# Worked example: the biaxial strain in the (001) plane at which Ti3Au (Pm-3n) reaches a given volume per atom

Worked exercise: using PET-MAD-S 1.6 in UPET 0.3.1, determine the biaxial strain in the (001) plane for which the volume per atom of Ti3Au (Pm-3n) equals 16.14 Å³ to within 0.05 Å³. Runs are available at -2, -1, 0, +1 and +2 % only, so the answer must be sought among these settings.

We begin at 0 % and obtain 16.60 Å³. It is known that stretching a crystal usually gives it more volume. With the present result too high, that points us towards −1 %, and the calculation there gives 16.38 Å³.

A straight line through the last two runs reaches the target at about −2.1 %. The nearest available setting is −2 %, which gives 16.15 Å³. This is within the tolerance, so the search stops here.